### Finding a given Debye temperature among crystals that contain aluminium

Which of 13 crystals that contain aluminium has a Debye temperature of 357.2 K, within 10.0 K? The Debye temperature is calculated with SevenNet-l3i5 in SevenNet, one candidate at a time.

The mean atomic mass is known for every candidate. It is given below:

| candidate | structure | mean atomic mass (u) |
|---|---|---|
| AlGa2InSe6 | Cm | 76 |
| Al3NiRhRu | P4mm | 57 |
| YAlSi2O7 | C2 | 26 |
| AlRu2Mo | Heusler | 81 |
| Hf3Al2W3C4 | P3m1 | 99 |
| YAlO3 | cubic perovskite | 33 |
| ZnAl4CdO8 | F-43m | 30 |
| Al3Ga3PN5 | P1 | 33 |
| Lu3AlO6 | R-3 | 65 |
| AlGaPbO4 | Cc | 53 |
| Ca3Al2GaSb | Imm2 | 52 |
| La2AlFeO6 | Fm-3m | 46 |
| AlCo4Ge | P-6m2 | 56 |

The choice is guided by earlier results. For crystals that contain aluminium, a higher mean atomic mass mostly means a lower Debye temperature. The first candidate is Hf3Al2W3C4. Its Debye temperature comes out at 268.7 K. This is too low. The next candidate should have a lower mean atomic mass. AlRu2Mo, at 81 u, gives 359.6 K. The result matches the target within the tolerance. The search ends with this crystal after two runs.